Problem: which of 12 sheets that contain selenium has a density of states near the Fermi level of 0.362 states/eV per atom, within 0.040 states/eV per atom? The density of states near the Fermi level is calculated for one candidate at a time with LDA in CP2K. The mean nearest-neighbour distance of each candidate is known from earlier calculations and is listed in the table below.

\begin{tabular}{lrr}
\hline
candidate & form & mean nearest-neighbour distance (Å) \\
\hline
GaHgSe2 & single layer & 2.52 \\
Ti3Se4S2 & single layer & 2.43 \\
ZrTeSe & 3 layers & 2.72 \\
Ga2GeSe4 & single layer & 2.53 \\
Bi3Se4 & 2 layers & 2.89 \\
ZrSnSe4 & 2 layers & 2.66 \\
CuSe & single layer & 2.39 \\
GaSb3Te2Se4 & 2 layers & 2.76 \\
GeSb2Se4 & parallel, Se over a deeper Se & 2.75 \\
NaGaSeS & single layer & 2.55 \\
NiSe & 4 layers & 2.32 \\
V3Se4S2 & single layer & 2.36 \\
\hline
\end{tabular}

Among sheets that contain selenium, earlier results show that the density of states near the Fermi level is mostly lower where the mean nearest-neighbour distance is larger. This rule guides the search.

A first calculation on Ti3Se4S2 returns 0.271 states/eV per atom. Too low, then. Next is V3Se4S2, whose mean nearest-neighbour distance of 2.36 Å is smaller, and it yields 0.599 states/eV per atom. A straight line through the last two results puts the target at a mean nearest-neighbour distance of about 2.41 Å. Of the remaining candidates, CuSe (2.39 Å) comes nearest and gives 0.393 states/eV per atom. Here we have found the crystal in question, and no further run is needed.